For LuB2 (P6/mmm), the biaxial strain in the (0001) plane giving a mean nearest-neighbour distance of 2.099 Å within 0.001 Å is located with r2SCAN calculations in VASP. Calculations are available only at -1.5, -1, -0.5 and 0 %.

The calculation at −0.5 % comes first and gives 2.114 Å. The result is too high. It is known that stretching a crystal usually moves its atoms apart, which points to −1.5 %. The run at −1.5 % gives 2.099 Å. This lies within tolerance, so the search stops after two runs.